## Mean nearest-neighbour distance across crystals that contain titanium and the search for a target value

The task is to pick out, from 15 crystals that contain titanium, a crystal whose mean nearest-neighbour distance is 2.0392 Å within 0.0300 Å. Each candidate is calculated in turn with MACE-MPA-0, using MACE. We already know the mean atomic mass of all the candidates. They are listed here:

```json
[
  {"candidate": "Hf3Ti (P4/mmm)", "mean atomic mass (u)": 145.8},
  {"candidate": "Li2TiCoO4 (P1)", "mean atomic mass (u)": 23.1},
  {"candidate": "Zr2TiTa5Si4 (Cmm2)", "mean atomic mass (u)": 104.0},
  {"candidate": "Ti2BrN (Pmm2)", "mean atomic mass (u)": 47.4},
  {"candidate": "MgTi2ZnO6 (Cm)", "mean atomic mass (u)": 28.1},
  {"candidate": "HfTi3S4O4 (Cmmm)", "mean atomic mass (u)": 42.9},
  {"candidate": "Hf2TiGeO8 (C222)", "mean atomic mass (u)": 50.5},
  {"candidate": "TiSiGe2O8 (Cmmm)", "mean atomic mass (u)": 29.1},
  {"candidate": "TiVC (P4/nmm)", "mean atomic mass (u)": 36.9},
  {"candidate": "RbLiTi4O8 (F-43m)", "mean atomic mass (u)": 29.4},
  {"candidate": "Ti2CN (Pmmn)", "mean atomic mass (u)": 30.4},
  {"candidate": "Ti2GeSnO8 (R3m)", "mean atomic mass (u)": 34.6},
  {"candidate": "MgTiTa2O8 (P2)", "mean atomic mass (u)": 46.8},
  {"candidate": "ZrTiNbN3 (P3m1)", "mean atomic mass (u)": 45.7},
  {"candidate": "TiNbCo8W2 (R3m)", "mean atomic mass (u)": 81.7}
]
```

Among crystals that contain titanium, a higher mean atomic mass has mostly gone with a larger mean nearest-neighbour distance in earlier results. That helped decide which candidate to try.

The first calculation, for TiSiGe2O8, gave 1.8543 Å. The value is too low, so the next choice was Ti2BrN, whose mean atomic mass is higher at 47.4 u. It came out at 2.3028 Å. The linear estimate from the last two results is a mean atomic mass of about 36.6 u. The remaining candidate nearest to that is TiVC, at 36.9 u, and it gave 2.0344 Å. That matches the target of 2.0392 Å within the tolerance, so this is the crystal I was looking for. It took three runs to find it.